We seek, among 9 crystals that contain magnesium, a crystal whose density is 12.7 g/cm³, to within 0.2 g/cm³. Candidates are calculated one after another with PBE in VASP 6.6.1. The candidates and their known mean atomic masses appear in the table.

```
candidate   structure  mean atomic mass (u)
Mg6Al3BS12         Pm                  28.3
MgScAg2       Heusler                  71.3
Mg2SiO4          Pnma                  20.1
Li2MgIn       Heusler                  38.3
MgAu4Sn         F-43m                 155.1
MgZrAl2O6         R32                  26.5
MgAl2SiO6       P-6m2                  20.2
MgZn4Se5          R3m                  68.1
Mg3Hg3As2P        P-6                  95.1
```

For crystals that contain magnesium, previous results link the two properties. A higher mean atomic mass usually comes with a higher density. This guides the choice.

Starting with MgZrAl2O6, we obtain 4.6 g/cm³.

Since the value is too low, the next candidate should have a higher mean atomic mass. For Mg3Hg3As2P (95.1 u), the result is 7.3 g/cm³.

This is too low, so a crystal with a higher mean atomic mass comes next. It is MgAu4Sn, with a mean atomic mass of 155.1 u, and it gives 12.6 g/cm³.

This meets the target of 12.7 g/cm³ within the tolerance. The crystal sought has been found after three runs.